Finding a crystal with a set band gap among crystals that contain indium

One of 11 crystals that contain indium is wanted whose band gap is 2.428 eV within 0.100 eV. The band gap comes from PBE0@PBE runs in GPAW 26.7.0, one crystal per run. All crystal structures had been relaxed with r2SCAN before these calculations.

Already available for every candidate is its mean atomic mass:

<table>
<tr><th>candidate</th><th>structure</th><th>mean atomic mass (u)</th></tr>
<tr><td>Al2InP3</td><td>P3m1</td><td>44</td></tr>
<tr><td>AlIn5N6</td><td>P31m</td><td>57</td></tr>
<tr><td>NaInSe2</td><td>R-3m</td><td>74</td></tr>
<tr><td>GaIn2AsP2</td><td>Cm</td><td>73</td></tr>
<tr><td>AlInO3</td><td>C2/m</td><td>38</td></tr>
<tr><td>AlIn2As3</td><td>Imm2</td><td>80</td></tr>
<tr><td>Ga5InP6</td><td>P3m1</td><td>54</td></tr>
<tr><td>KNa2InF6</td><td>Fm-3m</td><td>31</td></tr>
<tr><td>Ga5InAs5P</td><td>Cm</td><td>72</td></tr>
<tr><td>KInAg2F6</td><td>Fm-3m</td><td>48</td></tr>
<tr><td>InAlN2</td><td>P3m1</td><td>42</td></tr>
</table>

In earlier results for crystals that contain indium, mean atomic masses and band gaps mostly move in opposite directions: a higher mean atomic mass, a smaller band gap. The selection follows this trend.

The calculation for Ga5InAs5P, the first candidate, yields 1.757 eV. Below the target. Next is AlIn5N6, whose mean atomic mass is lower at 57 u, with a result of 1.799 eV. The value falls short of the target, so the next candidate has a lower mean atomic mass. Ga5InP6, at 54 u, gives 2.391 eV. This is the crystal that was looked for. Total: three runs.